The band gap of PtS (P4_2/mmc) as a function of strain along [001] under uniaxial stress, with a search for a target value

The question is which strain along [001] under uniaxial stress brings the band gap of PtS (P4_2/mmc) to 0.49 eV within 0.01 eV. I calculate this with PBEsol in VASP. The available settings are -0.5, 0, +0.5 and +1 %, and I have no runs between them.

The run at 0 % comes first and gives 0.46 eV. The value is too low. With only one run the direction is unknown, so I try +1 % next, which gives 0.39 eV. A linear estimate gives about -0.43 %. The nearest setting to that is -0.5 %, where the result is 0.49 eV. It meets the target of 0.49 eV within the tolerance, so I made no further runs.